There are 13 crystals that contain sulfur to choose from. We want one with a minimum direct gap of 1.595 eV, give or take 0.200 eV. We calculate one candidate at a time with HSE06@PBE in GPAW. Before these calculations, the structures had been relaxed with a different method, PBEsol.

The following table lists the mean atomic mass of the candidates, which is already known.

\begin{tabular}{lr}
\hline
candidate & mean atomic mass (u) \\
\hline
Na5LiS6 (Amm2) & 26.2 \\
Na2Li2SO (R-3m) & 18.0 \\
ZnCd2Te2S (P3m1) & 96.2 \\
MgS (rock salt) & 28.2 \\
HfSO (P2\_13) & 75.5 \\
CdSO4 (Pmn2\_1) & 34.7 \\
SiS2 (C2) & 30.7 \\
BaS (rock salt) & 84.7 \\
CsCSN (Pnma) & 47.7 \\
NaYSO (P3m1) & 40.0 \\
CsHSO4 (P2\_1/c) & 32.9 \\
CaZnSeS (R3m) & 54.1 \\
Zn5PbSe4S2 (Cm) & 76.2 \\
\hline
\end{tabular}

Among crystals that contain sulfur, a higher mean atomic mass mostly goes with a smaller minimum direct gap. This is known from earlier results. It guided my choice.

Our first candidate is CsCSN, with a calculated minimum direct gap of 5.400 eV. Since the result is too high, we look for a higher mean atomic mass. ZnCd2Te2S has 96.2 u. Its result is 1.019 eV. Fitting a straight line to the last two results, we expect the target at a mean atomic mass of about 89.8 u. The best match left is BaS, with 84.7 u. This gives 3.183 eV. At this point no candidate is left to try in the expected range. The search rule and the earlier results put the mean atomic mass of the wanted crystal between 84.7 u and 96.2 u. The closest we found was ZnCd2Te2S, at 1.019 eV. The search ends without a crystal that fits.